Screening crystals of space group C2/m by volume per atom

Which of 14 crystals of space group C2/m gives a volume per atom of 11.77 Å³? We accept results within 0.60 Å³. Calculations use PET-OMAD-S in UPET 0.3.1, one candidate at a time. For all candidates, the mean atomic mass is known in advance:

| candidate | mean atomic mass (u) |
|---|---|
| Zr4ZnPt | 104 |
| BaGe2Pb | 122 |
| Ba2Hg3Pd7O14 | 71 |
| In4Au | 131 |
| BaC2 | 54 |
| VW3Si6Ge2 | 76 |
| Nb8CN7 | 53 |
| GeSn2Te2Se2 | 103 |
| Ta2O5 | 63 |
| Sr3Zn6Sb2As4 | 80 |
| Si4C | 25 |
| TiAl6Mo | 38 |
| Sc2Si2O7 | 23 |
| MoAs2 | 82 |

Among crystals of space group C2/m, a higher mean atomic mass mostly goes with a larger volume per atom. This comes from earlier results. It helps us pick the next candidate.

First up is In4Au, with a volume per atom of 23.96 Å³.

Too high. We move to a lower mean atomic mass and try BaC2 (54 u). The result is 22.75 Å³.

Above target. The next choice is Sc2Si2O7, with a lower mean atomic mass of 23 u. Its result is 11.48 Å³.

This is the crystal the search was after. It took three runs to find it.